Screening sheets that contain tin by minimum direct gap

Target: a minimum direct gap of 3.945 eV, within 0.090 eV. Candidates: 13 sheets that contain tin. I calculate them one by one with PBEsol, in VASP. Known mean nearest-neighbour distances of the candidates, from earlier calculations:

```json
[
  {"candidate": "GeSnPCl", "mean nearest-neighbour distance (Å)": 2.49},
  {"candidate": "ScSnSbS4", "mean nearest-neighbour distance (Å)": 2.66},
  {"candidate": "Zr2SnS6", "mean nearest-neighbour distance (Å)": 2.56},
  {"candidate": "Pt2SnSe6", "mean nearest-neighbour distance (Å)": 2.52},
  {"candidate": "HfSnO4", "mean nearest-neighbour distance (Å)": 2.09},
  {"candidate": "Sn2Se3S", "mean nearest-neighbour distance (Å)": 2.65},
  {"candidate": "Sn2Te3Se", "mean nearest-neighbour distance (Å)": 2.76},
  {"candidate": "SnSiO3", "mean nearest-neighbour distance (Å)": 1.85},
  {"candidate": "Pt3SnSe8", "mean nearest-neighbour distance (Å)": 2.52},
  {"candidate": "Hf2SnS6", "mean nearest-neighbour distance (Å)": 2.51},
  {"candidate": "Sc2SnTe4", "mean nearest-neighbour distance (Å)": 2.93},
  {"candidate": "Mg2SnBr6", "mean nearest-neighbour distance (Å)": 2.70},
  {"candidate": "GeSnS4", "mean nearest-neighbour distance (Å)": 2.45}
]
```

Earlier results for sheets that contain tin show that those with a larger mean nearest-neighbour distance mostly have a smaller minimum direct gap. I use this to choose candidates.

The first calculation, for HfSnO4, gives 3.185 eV. Below target. The next choice is SnSiO3, with a smaller mean nearest-neighbour distance of 1.85 Å, giving 3.962 eV. This is the crystal I was looking for.